Among 12 crystals that contain aluminium, which one has a density of 3.5 g/cm³, within 0.1 g/cm³? We calculate the density one candidate at a time with PBE in VASP. We already know the mean atomic mass of all the candidates:

```
candidate  structure  mean atomic mass (u)
Al2O              P1                 23.32
Al3GaSb4       P-43m                 79.71
Al3Co2Ni       P-3m1                 42.92
TaAl4         P4/nbm                 57.78
Ta2AlN3          P-6                 71.82
NbAl3Pb         Cmmm                 76.21
Al3O2          P-3m1                 22.59
Al3P2           R-3m                 28.58
Al4B3Sb       P6/mmm                 32.76
ZrAl3B3N         R3m                 27.33
Sc2Al3As3     P4/mmm                 49.45
TaAl4             P1                 57.78
```

For crystals that contain aluminium, earlier results show that the mean atomic mass and the density mostly rise together, with a higher mean atomic mass going along with a higher density, and that guides the search.

Our first pick is TaAl4 (P4/nbm). It comes out at 5.2 g/cm³.

The result is too high, so a crystal with a lower mean atomic mass comes next: Al3Co2Ni, with a mean atomic mass of 42.92 u. It gives 6.0 g/cm³.

The rule of thumb let us down with Al3Co2Ni, whose result moved away from the target. The mean atomic mass is only part of the picture, and we continue. We're above the target, so we pick Al3O2, whose mean atomic mass of 22.59 u is lower. That gives 3.0 g/cm³.

Drawing a straight line through the last two points, the target should sit near a mean atomic mass of 25.98 u. The closest remaining candidate is ZrAl3B3N, at 27.33 u, which gives 3.3 g/cm³.

Following a straight line through the last two results lands at a mean atomic mass near 30.49 u. Al3P2, at 28.58 u, is the nearest remaining match, and it gives 2.7 g/cm³.

For Al3P2 the rule of thumb fails, and the result drifts away from the target. So the mean atomic mass isn't everything, and we carry on. Since that is too low, Al4B3Sb, with a higher mean atomic mass of 32.76 u, is next. Result: 3.5 g/cm³.

With that result, close to 3.5 g/cm³, this crystal is the one the search was looking for.